# Search over biaxial strain in the (110) plane for a set volume per atom of CdSe (zinc blende)

The question is which biaxial strain in the (110) plane brings the volume per atom of CdSe (zinc blende) to 26.948 Å³, within 0.050 Å³. Calculations with bond-order in LAMMPS answer it. The available settings are -3, -2, -1 and 0 %. No others can be run.

At 0 %, the first result is 27.596 Å³.

So far the result is too high. Since stretching a crystal usually gives it more volume, the next setting is -1 %. It gave 27.327 Å³.

A straight line through the last two runs reaches the target near -2.4 %. The nearest available setting is -2 %. It gives 27.053 Å³.

The last step helped but fell short. At -3 %, further along, the result is 26.788 Å³.

The results for -3 % and -2 % straddle 26.948 Å³. These settings are neighbours. Neither result is close enough. -2 % gives the nearest value, 27.053 Å³. A straight line between the two results meets the target near -2.4 %.